# An electron affinity to order: picking from films with (010) faces

The search covers 8 films with (010) faces, looking for one with an electron affinity of 2.575 eV, within 0.080 eV. Each candidate is calculated separately with PBEsol in VASP. The atomic positions and cell shapes were taken from r2SCAN relaxations done beforehand. The table shows the band gap for every candidate, taken from earlier calculations.

<table>
<tr><th>candidate</th><th>crystal structure</th><th>film</th><th>band gap (eV)</th></tr>
<tr><td>CaCl2(010)</td><td>Pnnm</td><td>16.2 Å</td><td>5.21</td></tr>
<tr><td>AlBN2(010)</td><td>Pmc2_1</td><td>15.1 Å</td><td>2.17</td></tr>
<tr><td>Al6SbAs3P2(010)</td><td>Cm</td><td>12.1 Å</td><td>1.36</td></tr>
<tr><td>Pb5Se2S3(010)</td><td>Immm</td><td>9.2 Å</td><td>0.86</td></tr>
<tr><td>B4PN3(010)</td><td>Cm</td><td>6.8 Å</td><td>1.12</td></tr>
<tr><td>Al2GaAs3(010)</td><td>Imm2</td><td>6.1 Å</td><td>0.34</td></tr>
<tr><td>Sc2InN3(010)</td><td>Immm</td><td>9.2 Å</td><td>1.13</td></tr>
<tr><td>HfTiS4(010)</td><td>Pc</td><td>18.6 Å</td><td>0.65</td></tr>
</table>

Among films with (010) faces, a larger band gap has mostly gone with a smaller electron affinity in earlier results, and the search uses this to pick candidates.

The first candidate is Sc2InN3(010), with an electron affinity of 2.971 eV. Since the result is too high, the search turns to Al6SbAs3P2(010), whose band gap is larger at 1.36 eV. Its result is 3.895 eV. With Al6SbAs3P2(010), the result drifts away from the target instead of toward it, so factors besides band gap play a part. The search moves on. Since the result is too high, the search turns to AlBN2(010), whose band gap is larger at 2.17 eV. Its result is 3.132 eV. The value is above the target, so the next choice is CaCl2(010), with a larger band gap of 5.21 eV, and it gives 2.583 eV. This is the crystal the search was looking for, found after four runs.